The target was a formation energy of -2.0454 eV/atom, within 0.1000 eV/atom, and the candidates were 11 crystals of four elements. I calculated them one at a time with PBE in SIESTA 5.4.2. For each candidate, the volume per atom from earlier calculations is shown in the table.

\begin{tabular}{lrr}
\hline
candidate & structure & volume per atom (Å³) \\
\hline
TiZn2SnO6 & R3 & 11.3 \\
Y2AsTe2S & P-3m1 & 26.1 \\
HfSiSnC & P3m1 & 19.2 \\
NaAlSi2O6 & C2/c & 10.4 \\
Al8Ni5Cu2Ru & Cmmm & 12.6 \\
NbVWSi6 & I4mm & 13.8 \\
TaNb2WGe4 & R3m & 18.2 \\
AlIn2AsP2 & I-4m2 & 25.6 \\
ScInCdO4 & R3m & 14.3 \\
Sr2MgMoO6 & I4/m & 12.7 \\
La2ZnNiS6 & R-3 & 20.0 \\
\hline
\end{tabular}

For crystals of four elements, a larger volume per atom had mostly gone with a higher formation energy in earlier results. I chose candidates with that in mind. I started with TaNb2WGe4, which gave 0.2220 eV/atom. Since the value was too high, I went for NaAlSi2O6, with a smaller volume per atom of 10.4 Å³. It came out at -2.6988 eV/atom. A linear estimate from the previous two results put the target at a volume per atom near 12.1 Å³. Next was Al8Ni5Cu2Ru, whose volume per atom of 12.6 Å³ was the closest left, and it came out at -0.5759 eV/atom. A straight line through the last two results put the target at a volume per atom of about 11.1 Å³. Of the crystals left, TiZn2SnO6 came nearest (11.3 Å³), and it gave -2.0592 eV/atom. That matched the target of -2.0454 eV/atom within the tolerance, which made this crystal the answer.